A wanted formation energy sought among crystals of space group Imm2

Calculations with r2SCAN in VASP 6.6.1 are made for one candidate at a time, to find which of 13 crystals of space group Imm2 has a formation energy of -2.147 eV/atom within 0.100 eV/atom.

The candidates are listed below together with their mean nearest-neighbour distance, taken from earlier calculations.

| candidate | mean nearest-neighbour distance (Å) |
|---|---|
| TiWSi2O8 | 1.79 |
| GaIn4Sb5 | 2.77 |
| TaNb3C4 | 2.27 |
| Mg2Cd3O5 | 2.05 |
| Hf2SiGeO8 | 1.86 |
| Al4AgAu3O8 | 1.96 |
| Ga2SeS2 | 2.33 |
| TiTaVC3 | 2.14 |
| GaAsTeS2 | 2.36 |
| Si2Ge | 2.37 |
| LaSc3S6 | 2.56 |
| Zr3Ge4Sn2C | 2.52 |
| GaB2As3 | 2.14 |

For crystals of space group Imm2, a larger mean nearest-neighbour distance has mostly been found together with a higher formation energy. The next candidate is chosen on this basis. For TiTaVC3, taken first, the formation energy is found to be -0.796 eV/atom. The value lies above the target. The next candidate, TiWSi2O8, has a smaller mean nearest-neighbour distance (1.79 Å) and yields -2.669 eV/atom. A mean nearest-neighbour distance of about 1.89 Å is estimated for the target by a straight line through the last two points. Hf2SiGeO8, with 1.86 Å, comes nearest and yields -3.006 eV/atom. With Hf2SiGeO8, the search moves away from the target despite the rule of thumb, indicating that the mean nearest-neighbour distance is not all that counts. Further candidates are considered. As the value is too low, Mg2Cd3O5 is calculated next, its mean nearest-neighbour distance being larger at 2.05 Å. The result is -1.847 eV/atom. With a straight line through the last two results, the target is placed at a mean nearest-neighbour distance of about 2.00 Å. Of the candidates left, Al4AgAu3O8 is nearest, at 1.96 Å, and the result is -2.167 eV/atom. The target value of -2.147 eV/atom is reached with this crystal, after five runs in total.